I need the share of Co replaced by Ir at which CoSn (P6/mmm) has a formation energy of -0.1548 eV/atom, with a tolerance of 0.0200 eV/atom. To find it I ran LAK calculations in VASP at several settings. I can run the calculation at 0, 33.3, 66.7 and 100 % and at no other setting.

A first calculation at 66.7 % yields -0.0500 eV/atom. The value is above the target. With only one point I cannot tell which way to move, so I ran a second calculation at 33.3 %, which gives 0.0975 eV/atom. The straight line through the last two results meets the target at about 90 %. At 100 %, the closest setting, the result is -0.1525 eV/atom. The result is within tolerance of the target, so no further runs are needed. Total: three runs.

For reference, I have collected all runs in the table that follows, in the order in which they were made.

| share replaced (%) | formation energy (eV/atom) |
|---|---|
| 66.7 | -0.0500 |
| 33.3 | 0.0975 |
| 100 | -0.1525 |